Screening crystals of space group P6_3/mmc for a target maximum zone-centre phonon frequency without LO shift

There are 12 crystals of space group P6_3/mmc. We need one with a maximum zone-centre phonon frequency without LO shift of 215 cm⁻¹ within 20 cm⁻¹. Each candidate is run separately with PBEsol in VASP. The candidates and their mean nearest-neighbour distance, as found in earlier calculations, are as follows.

| candidate | mean nearest-neighbour distance (Å) |
|---|---|
| NaYO2 | 2.16 |
| K2S | 3.18 |
| Ag3Pt | 2.81 |
| Zr2MoC | 2.44 |
| Na3As | 2.93 |
| InAuTe | 2.95 |
| SrIn2P2 | 2.70 |
| KO | 2.13 |
| BaTiO3 | 2.15 |
| NaNbS2 | 2.56 |
| LiBC | 1.84 |
| YGaO3 | 1.99 |

Earlier results for crystals of space group P6_3/mmc show that a larger mean nearest-neighbour distance mostly goes with a lower maximum zone-centre phonon frequency without LO shift. This guides the choice.

1. The first run is on KO. It gives 808 cm⁻¹.
2. Too high. Next is a crystal with a larger mean nearest-neighbour distance: Na3As, at 2.93 Å. It gives 214 cm⁻¹.

This crystal fits the target 215 cm⁻¹. The search ends here, after two runs.